## Search for a target lattice parameter a among crystals with the rock-salt structure

To find which of 13 crystals with the rock-salt structure has a lattice parameter a of 5.9751 Å within 0.1000 Å, candidates are calculated singly with PBE+D4 in CP2K 2026.2. The mean atomic mass is already known for each candidate:

```json
[
  {"candidate": "MgO", "mean atomic mass (u)": 20.15},
  {"candidate": "LaP", "mean atomic mass (u)": 84.94},
  {"candidate": "SiC", "mean atomic mass (u)": 20.05},
  {"candidate": "GaS", "mean atomic mass (u)": 50.89},
  {"candidate": "LaAs", "mean atomic mass (u)": 106.92},
  {"candidate": "SrO", "mean atomic mass (u)": 51.81},
  {"candidate": "NaCl", "mean atomic mass (u)": 29.22},
  {"candidate": "LaN", "mean atomic mass (u)": 76.46},
  {"candidate": "RbH", "mean atomic mass (u)": 43.24},
  {"candidate": "BaS", "mean atomic mass (u)": 84.70},
  {"candidate": "LiH", "mean atomic mass (u)": 3.97},
  {"candidate": "LaBi", "mean atomic mass (u)": 173.94},
  {"candidate": "LaSb", "mean atomic mass (u)": 130.34}
]
```

Earlier data on crystals with the rock-salt structure show that the lattice parameter a is mostly larger where the mean atomic mass is higher. This holds for crystals with the rock-salt structure and directs the search. The first candidate is LiH, with a lattice parameter a of 3.9904 Å. Since the value is below the target, LaAs is chosen for its higher mean atomic mass of 106.92 u. Its result is 6.1458 Å. Linear estimation places the target at a mean atomic mass near 98.77 u. Among the candidates left, LaP lies nearest, at 84.94 u, and its result is 6.0092 Å. This crystal satisfies the target, and no further candidates are needed.